### Searching crystals that contain iron for a wanted Young's modulus

Which of these 10 crystals that contain iron has a Young's modulus of 161.02 GPa, within 8.00 GPa? I calculated the Young's modulus one candidate at a time with PBE in GPAW 26.7.0. For each candidate, the formation energy from earlier calculations is as follows.

```
candidate	structure	formation energy (eV/atom)
AlFeCo2	P4/mmm	-0.3175
CdFeCo2	Heusler	0.2420
FeCoB2	Amm2	-0.3527
NbAlFe2	Heusler	-0.3971
Fe3Si	Fm-3m	-0.3014
FeCu3	Cu3Au type	0.2186
TiFeP	half-Heusler	-0.6914
MgFeCo2	Heusler	0.0645
Fe4C	Pm-3m	0.1190
FeNi3	Cu3Au type	-0.0917
```

Past results on crystals that contain iron point one way. A higher formation energy usually comes with a lower Young's modulus, and that helps decide what to try. Starting with CdFeCo2, the calculated Young's modulus is 127.18 GPa. That's too low, so next is a crystal with a lower formation energy: MgFeCo2, at 0.0645 eV/atom. It gives 173.13 GPa. A linear estimate from the two most recent results suggests a formation energy of approximately 0.1113 eV/atom. The nearest remaining candidate is Fe4C, with 0.1190 eV/atom, which yields 139.83 GPa. Nothing found after three runs. The goal was 161.02 GPa, and the results point to a formation energy somewhere between 0.0645 eV/atom and 0.1190 eV/atom. No candidate left to try sits in that range. The nearest value came from MgFeCo2, with 173.13 GPa.